The study searches 11 crystals with the cubic perovskite structure for one with an elastic constant C11 of 63.52 GPa, within 10.00 GPa. We compute the elastic constant C11 for one candidate after another, using PBEsol in VASP 6.6.1.

Previous calculations supply the formation energy for each candidate, listed here.

```
candidate  formation energy (eV/atom)
LaAlSe3                        -1.137
BaZrO3                         -3.396
AlInO3                         -1.955
SrMnO3                         -2.354
ScInO3                         -1.854
TlGeI3                         -0.541
CaZrO3                         -3.229
SrZrO3                         -3.362
CsPbCl3                        -1.543
CsHfF3                         -2.394
CsHgBr3                        -1.138
```

The search draws on earlier results for crystals with the cubic perovskite structure, in which the elastic constant C11 is mostly lower where the formation energy is higher.

1. The search starts with SrZrO3 and yields 343.81 GPa.
2. Since the value lies above the target, we choose a higher formation energy and calculate CsHgBr3 (-1.138 eV/atom), which gives 48.31 GPa.
3. The value falls short, so we move to CsPbCl3, with a lower formation energy of -1.543 eV/atom. It returns 59.19 GPa.

This crystal is the one the search looks for, so it ends here.